We look for the biaxial strain in the (110) plane at which Cs2RbF3 (I4/mmm) has a mean nearest-neighbour distance of 2.8883 Å, within 0.0030 Å, using PBE in VASP. Runs are possible only at the following settings: -1.2, 0, +1.2 and +2.4 %.

The search begins with a run at +2.4 %, which gives 2.9454 Å. The value so far is too high. Since stretching a crystal usually moves its atoms apart, the next run uses 0 %, which gives 2.9184 Å. The step helped but did not go far enough. At −1.2 %, further along, the result is 2.8897 Å. That is close enough to the target of 2.8883 Å, and the search stops.